This section locates, by LDA calculations in SIESTA, the strain along [010] under uniaxial stress for which the band gap of SnSeS (C2/m) equals 0.19 eV within 0.01 eV. Calculations are available only at -2, -1, +1 and +2 %.

The first run, at -1 %, gives 0.39 eV. A single run leaves the direction open, and the value is above the target. We therefore calculate at +1 % as well and obtain 0.26 eV. The linear estimate from the last two runs places the target near +2.1 %. We run at +2 %, the closest available setting, and obtain 0.19 eV. This result lies within the tolerance, which ends the search after three runs.